We ask which of 12 crystals that contain iridium has a density of states near the Fermi level of 0.802 states/eV per atom, within 0.040 states/eV per atom. The density of states near the Fermi level is calculated with PW91 in SIESTA 5.4.2, one candidate at a time. Before these calculations, the crystal structures had been relaxed with PBEsol. The known mean atomic mass of each candidate is shown below.

```
candidate,structure,mean atomic mass (u)
TiCoIr2,P4mm,122.8
LaIrSi3,I4mm,83.1
PtIrSiGe,Pmn2_1,122.0
IrMo,R-3m,144.1
CoIr2,CdI2 type,147.8
CoIr2Si6,I4/mmm,68.0
CuIr,R-3m,127.9
Ta4Fe2IrOs,R-3m,152.2
NiPtIr2Si4,Pm,93.8
CoIr2Ru3,P-3m1,124.4
ZrIrSi3,I4mm,73.5
CaIrSi3,I4mm,63.3
```

Earlier results for crystals that contain iridium show that those with a higher mean atomic mass mostly have a higher density of states near the Fermi level. This trend guides the choice among the candidates. We begin with NiPtIr2Si4, for which the calculation gives 0.192 states/eV per atom. This is too low, so a crystal with a higher mean atomic mass is chosen next: IrMo, with a mean atomic mass of 144.1 u. It gives 0.800 states/eV per atom. That crystal meets the target within the tolerance, so the search concludes here, having taken two runs.